### Finding the pressure that gives CdSe (zinc blende) a chosen phonon-limited hole mobility at 300 K

Using PBEsol in Quantum ESPRESSO, we look for the pressure that brings the phonon-limited hole mobility at 300 K of CdSe (zinc blende) to 63.5 cm²/(V s), with a tolerance of 0.6 cm²/(V s). Mobilities combine HSE06 bands (VASP) with GGA electron–phonon couplings (Quantum ESPRESSO). The available settings are limited to 0, 1, 2, 3 and 4 GPa.

Our first try is at 0 GPa, which gives 50.6 cm²/(V s).
The value from the first run, made at one end of the range of settings, is too low. The remaining candidates all lie on one side of it. Taking 1 GPa next, we get 54.5 cm²/(V s).
From a straight line through the previous two runs, the estimate is about 3.3 GPa. The next run is at 3 GPa, as near to it as we can get, giving 59.8 cm²/(V s).
The last two runs, joined by a straight line, put the target at roughly 4.4 GPa. At 4 GPa, the closest setting to that, the result is 63.1 cm²/(V s).
That is within the tolerance, so the search ends here.

The following table gathers every run described so far, listed in the order they were made.

```
pressure (GPa)  hole mobility at 300 K (cm²/(V s))
0                                             50.6
1                                             54.5
3                                             59.8
4                                             63.1
```